The task: among 8 crystals of space group R3m, find one with an effective hole mass of 0.47 mₑ, within 0.05 mₑ. Each candidate is calculated in turn with PBE in VASP 6.6.1.

Earlier calculations give the minimum direct gap of each candidate. The table lists them.

\begin{tabular}{lr}
\hline
candidate & minimum direct gap (eV) \\
\hline
Ga7AsP6 & 1.152 \\
Zn3AlInO6 & 1.279 \\
AlIn4P5 & 0.770 \\
SrSnO2 & 2.440 \\
RbLiTa2O6 & 2.716 \\
Mg2Zn5Te6S & 0.693 \\
Al4InAs2P3 & 1.672 \\
LiBS2 & 1.149 \\
\hline
\end{tabular}

For crystals of space group R3m, earlier results help. When the minimum direct gap is larger, the effective hole mass is mostly larger as well. The choice follows this trend. First up: SrSnO2, with an effective hole mass of 1.38 mₑ. That is too high. So a crystal with a smaller minimum direct gap comes next: Ga7AsP6, whose minimum direct gap is 1.152 eV. It gives 0.22 mₑ. A straight line through the last two results puts the target at a minimum direct gap of about 1.430 eV. Of those left, Zn3AlInO6 comes nearest, at 1.279 eV. It gives 1.05 mₑ. Summary of the search: three runs in total, and no crystal found. Judging by the results and the guiding rule, the wanted minimum direct gap lies between 1.152 eV and 1.279 eV. No untried candidate has a value in this interval. Nearest was Ga7AsP6, with 0.22 mₑ.